At which shear strain between [1-100] and [11-20] does the mean nearest-neighbour distance of Al6CoCu2Ag (P3m1) equal 2.408 Å, within 0.001 Å? PET-OMAD-S calculations in UPET 0.3.1 are used to answer this. Runs are available at 0, +2.25, +4.5 and +6.75 % and at no intermediate or further settings.

A first run at +4.5 % results in 2.413 Å. The first value exceeds the target. To find which way to go, +2.25 % is tried next, which gives 2.418 Å. The straight line through the two most recent results crosses the target at about +6.7 %. At +6.75 %, the nearest setting available, the result is 2.408 Å. This is sufficiently close to the target of 2.408 Å, so the search ends after three runs.